The 14 crystals of space group Cmcm that contain nitrogen are searched for a formation energy of 0.3999 eV/atom, within 0.0800 eV/atom, by calculating one candidate at a time with PBE in VASP. For each candidate, the volume per atom from earlier calculations is as follows.

| candidate | volume per atom (Å³) |
|---|---|
| Zr2NbN3 | 11.7 |
| Al2GaN3 | 10.5 |
| Li2InN | 13.6 |
| YSc2In2N5 | 12.9 |
| Ca3VN3 | 16.1 |
| BaCaZnN2 | 19.9 |
| YScInN3 | 13.2 |
| InCu2N | 17.7 |
| Ca2InN | 22.5 |
| VPb3N3 | 19.1 |
| InPb2N | 24.2 |
| Zr2HfCN2 | 12.3 |
| CeNO4 | 17.0 |
| Zr3BiN | 19.2 |

The choice is guided by earlier results for crystals of space group Cmcm that contain nitrogen: where the volume per atom is larger, the formation energy is mostly higher as well.

1. For Ca3VN3, the first candidate, the formation energy is −1.0809 eV/atom.
2. The result is too low, so InPb2N follows, with a larger volume per atom of 24.2 Å³. It yields 0.4096 eV/atom.

This crystal meets the target 0.3999 eV/atom within the tolerance and ends the search after two runs.